We want to find the strain along [001] under uniaxial stress at which Ba2GeO4 (I4/mmm) attains a maximum zone-centre phonon frequency without LO shift of 505.21 cm⁻¹, to within 2.00 cm⁻¹. This is done with a series of calculations using PBEsol in Quantum ESPRESSO 7.5. The calculations, however, can only be carried out at -1, 0, +1 and +2 %, and at no other settings.

A first calculation at 0 % returns 518.78 cm⁻¹. This is too high, and a single run does not tell us which way to move, so a second run is made at +2 %. It gives 495.34 cm⁻¹.

A straight line through the last two runs reaches the target at about +1.2 %. The nearest available setting is +1 %, and there the result is 506.29 cm⁻¹. With this result inside the tolerance, the search stops, having taken three runs in total.